## Effective electron mass among crystals that contain calcium

Calculations with PBEsol in VASP are made, one candidate after another, to find which of 12 crystals that contain calcium reaches an effective electron mass of 0.233 mₑ within 0.020 mₑ.

The table below gives, for each candidate, the band gap obtained in earlier calculations.

<table>
<tr><th>candidate</th><th>structure</th><th>band gap (eV)</th></tr>
<tr><td>RbCaCO3F</td><td>P-6m2</td><td>4.391</td></tr>
<tr><td>Ca5CdO6</td><td>Cm</td><td>2.342</td></tr>
<tr><td>Ca3Zr2HfO9</td><td>Cmmm</td><td>3.403</td></tr>
<tr><td>Ca2Zn3O5</td><td>R3m</td><td>1.247</td></tr>
<tr><td>NaCa2LiSi2H2O8</td><td>P1</td><td>4.747</td></tr>
<tr><td>Ca4P2O</td><td>I4/mmm</td><td>1.139</td></tr>
<tr><td>CaSiF6</td><td>Fm-3m</td><td>7.494</td></tr>
<tr><td>CaPbO2</td><td>P-6m2</td><td>1.428</td></tr>
<tr><td>CaZnO2</td><td>C2/m</td><td>2.400</td></tr>
<tr><td>CaMg7Ge4</td><td>P-43m</td><td>0.414</td></tr>
<tr><td>Ca2PBr</td><td>R-3m</td><td>1.417</td></tr>
<tr><td>Ba2Ca2BiPS</td><td>I4mm</td><td>0.318</td></tr>
</table>

Among crystals that contain calcium, a larger band gap has generally gone together with a larger effective electron mass in earlier results, and the search makes use of this.

1. The first candidate is RbCaCO3F, for which the effective electron mass comes out as 0.558 mₑ.
2. Being too high, this result points to a crystal with a smaller band gap. The choice falls on CaPbO2 (1.428 eV), which yields 1.038 mₑ.
3. The calculation for CaPbO2 does not follow the rule of thumb, as the result moves away from the target. Other factors besides the band gap are evidently involved, and further candidates are considered. Since the value is too high, Ba2Ca2BiPS is calculated next, its band gap (0.318 eV) being smaller. The result is 0.156 mₑ.
4. Drawing a straight line through the last two points, one expects the target at a band gap of roughly 0.415 eV. CaMg7Ge4, with 0.414 eV, lies nearest to this and yields 0.237 mₑ.

The search thus ends with this crystal, whose value matches the target of 0.233 mₑ within the tolerance.